### Finding the right biaxial strain in the (110) plane for the net spin moment per atom of ScHfFe4 (F-43m)

For ScHfFe4 (F-43m), we want a net spin moment per atom of 0.982 μB (within 0.005 μB) and ask which biaxial strain in the (110) plane gives it. Calculations with PBEsol in GPAW 26.7.0 were used to find out. Only the settings -3, -1.5, 0, +1.5 and +3 % were possible for the runs.

We started at 0 % and got 0.941 μB. This is lower than we want, and we need a second point to see which way to go. At -3 % we get 0.875 μB. From a straight line through the last two runs we expect the target at about +1.9 %. The nearest setting is +1.5 %, giving 0.961 μB. Following a straight line through the two latest points, the target should be at roughly +2.6 %. At +3 %, the closest setting available, we get 0.981 μB. That is within the tolerance, so the search stops here.